For Zr2Hf3N5 (R-3m), we search for the biaxial strain in the (0001) plane that gives a volume per atom of 11.58 Å³ within 0.01 Å³. The calculations use vdW-DF-C09 in SIESTA 5.4.2. Only the settings -1.5, -1, -0.5 and 0 % are open to calculation.

We start at -0.5 % and obtain 11.64 Å³. The current result is too high. It is known that stretching a crystal usually gives it more volume. The search accordingly steps to -1.5 %, where the value becomes 11.51 Å³. A straight line through the last two runs reaches the target at about -0.96 %. The nearest available setting is -1 %, and it gives 11.57 Å³. The value falls within the tolerance, and the search concludes here.